The task is to find which of 11 films with (11-20) faces that contain antimony has an ionisation energy of 4.81 eV, within 0.02 eV. For this, the ionisation energy of one candidate after another is calculated with PBE, using VASP.

Before the search is started, the known values of band gap for the candidates are listed, taken from earlier calculations.

```json
[
  {"candidate": "Al4SbAs3(11-20)", "crystal structure": "R3m", "film": "8.3 Å", "band gap (eV)": 0.967},
  {"candidate": "Al3GaSb4(11-20)", "crystal structure": "R3m", "film": "4.4 Å", "band gap (eV)": 1.353},
  {"candidate": "GaIn2Sb2As(11-20)", "crystal structure": "P3m1", "film": "9.0 Å", "band gap (eV)": 0.754},
  {"candidate": "Al2Ga2InSb5(11-20)", "crystal structure": "R3m", "film": "6.7 Å", "band gap (eV)": 0.162},
  {"candidate": "B2SbAs(11-20)", "crystal structure": "R3m", "film": "3.6 Å", "band gap (eV)": 1.061},
  {"candidate": "AlGa2SbAs2(11-20)", "crystal structure": "P3m1", "film": "6.3 Å", "band gap (eV)": 0.258},
  {"candidate": "AlInSbAs(11-20)", "crystal structure": "P3m1", "film": "6.6 Å", "band gap (eV)": 0.768},
  {"candidate": "AlInSbN(11-20)", "crystal structure": "P3m1", "film": "3.9 Å", "band gap (eV)": 1.413},
  {"candidate": "Ga5Sb3As2(11-20)", "crystal structure": "R3m", "film": "6.4 Å", "band gap (eV)": 0.236},
  {"candidate": "GaInSbP(11-20)", "crystal structure": "P3m1", "film": "4.3 Å", "band gap (eV)": 1.432},
  {"candidate": "Al3In2Sb5(11-20)", "crystal structure": "R3m", "film": "6.8 Å", "band gap (eV)": 0.203}
]
```

The choice of candidates can be guided by earlier results for films with (11-20) faces that contain antimony. In those, the ionisation energy was mostly higher when the band gap was larger.

The first candidate is B2SbAs(11-20), for which an ionisation energy of 5.13 eV is obtained.

This result is too high, so a crystal with a smaller band gap is chosen next: Al3In2Sb5(11-20), whose band gap is 0.203 eV. It gives 4.80 eV.

The target, 4.81 eV, is met within the tolerance, so the search ends with this crystal after two runs.